Goal: among 13 crystals that contain aluminium, find one with an effective electron mass of 0.335 mₑ within 0.020 mₑ. Each candidate is calculated in turn with r2SCAN using GPAW. Prior to these calculations, PBE was used to relax the structures.

Each candidate's band gap, known from earlier calculations, is shown in the table.

```
candidate            band gap (eV)
YAl2InO6 (R3)                  3.9
Al3In3As4P2 (C222)             1.3
YAlO3 (R32)                    4.8
Al8Sb3As5 (Cm)                 1.1
Al2GaSb2As (P3m1)              0.5
YScAlN3 (P3m1)                 0.8
Al2GaAsP2 (Cm)                 1.9
AlCuO2 (R-3m)                  2.1
GaAlP2 (P-4m2)                 1.9
AlGa5As2P4 (P3m1)              0.7
AlGaSbP (Cm)                   0.9
AlAgTe2 (I-42d)                1.5
Al4Ga2SbAs4P (C222)            1.4
```

Guiding the choice is a trend from earlier results for crystals that contain aluminium: those with a larger band gap mostly have a larger effective electron mass. For AlCuO2, the first candidate, the effective electron mass is 0.680 mₑ. That is too high, so a crystal with a smaller band gap is next: Al2GaSb2As, whose band gap is 0.5 eV. It gives 0.073 mₑ. Linear estimate: a band gap near 1.2 eV. The closest remaining candidate is Al8Sb3As5 at 1.1 eV, which yields 0.131 mₑ. With the value too low, Al2GaAsP2 is tried next for its larger band gap of 1.9 eV. Result: 0.341 mₑ. This crystal is the one sought, matching 0.335 mₑ. The search ends after four runs.